The band gap across crystals of space group R3 that contain oxygen: finding a match to a target

We have 10 crystals of space group R3 that contain oxygen and want one with a band gap of 4.217 eV, give or take 0.100 eV. The band gap is obtained from r2SCAN+rVV10 calculations in VASP 6.6.1, for one candidate after another. Structural relaxation was carried out earlier with PBE and not repeated for these calculations. The table below gives the known mean atomic mass of each candidate.

| candidate | mean atomic mass (u) |
|---|---|
| InFe3O6 | 38 |
| Zn2SiSnO6 | 37 |
| Mg2SiGeO6 | 25 |
| Al2GaInO6 | 33 |
| Sc3AlO6 | 26 |
| Al3InO6 | 29 |
| Ba3Mg2CdB3O9F3 | 38 |
| Ba3Mg2ZnB3O9F3 | 36 |
| AlIn3O6 | 47 |
| Ba3Mg2HgB3O9F3 | 43 |

In earlier results for crystals of space group R3 that contain oxygen, candidates with a higher mean atomic mass have mostly had a smaller band gap, which points the search in a useful direction.

We start with Al2GaInO6, whose band gap comes out as 3.501 eV.

The result lies below the target. We therefore move to Al3InO6, with a lower mean atomic mass of 29 u, and obtain 4.171 eV.

This result is within the tolerance of the target value, so the search stops, having needed two runs.